You wanted to know what strain along [001] under uniaxial stress brings the volume per atom of PbGeO3 (cubic perovskite) to 11.167 Å³, give or take 0.009 Å³. I ran PBEsol+D3 calculations in GPAW to find out. I should mention that I'm limited to -2, -1, 0, +1 and +2 %, and runs at any other setting aren't possible.

A first calculation at 0 % came out at 11.256 Å³.

Because stretching a crystal usually gives it more volume, a value that is too high tells you which side of the range to search. I therefore went to -2 % and got 11.167 Å³. That falls within the tolerance, so no further runs were needed.